A series of PET-OMat-S calculations with UPET was used to identify the share of Ag replaced by Cu at which the mean nearest-neighbour distance of CdAg2I4 (I-42m) comes to 2.8563 Å, within 0.0090 Å. Calculations are available only at the following settings: 0, 25, 50, 75 and 100 %.

We began at 75 %, which yields 2.6825 Å. The result is too low. Because one run does not reveal the trend, a further calculation at 50 % was carried out, giving 2.6991 Å. The value approached the target but did not reach it. A run further along, at 25 %, gives 2.7764 Å. Since the last step was in the correct direction but insufficient, we continued to 0 %, which gives 2.8533 Å. With the target of 2.8563 Å reproduced within the tolerance, the search is complete.